Matching a target longitudinal speed of sound within a set of crystals of space group R3m

The question here is which of 12 crystals of space group R3m has a longitudinal speed of sound of 3.27 km/s, within 0.08 km/s, where the longitudinal speed of sound is calculated with PBE in GPAW one candidate at a time. From previous calculations we already know the mean nearest-neighbour distance of each candidate. These values are listed here.

| candidate | mean nearest-neighbour distance (Å) |
|---|---|
| Zn2TeS | 2.44 |
| ZrHfPb2O6 | 2.12 |
| ZnHgS2 | 2.42 |
| BaCeO2F2 | 2.35 |
| GeTe | 2.85 |
| GaAlAs2 | 2.49 |
| GaAlSb2 | 2.69 |
| NaScTeS | 2.78 |
| Zn2TeSe | 2.53 |
| MgHgTeSe | 2.68 |
| ScInN2 | 2.12 |
| Si6SnPb | 2.47 |

Since earlier results for crystals of space group R3m show that those with a larger mean nearest-neighbour distance mostly have a lower longitudinal speed of sound, we let the mean nearest-neighbour distance guide which candidate comes next. Starting with GaAlSb2, the longitudinal speed of sound is 4.30 km/s. The target lies below this value. The next crystal should have a larger mean nearest-neighbour distance, and GeTe, at 2.85 Å, is chosen. Its result is 3.32 km/s. This crystal meets the tolerance, and the search closes after two runs.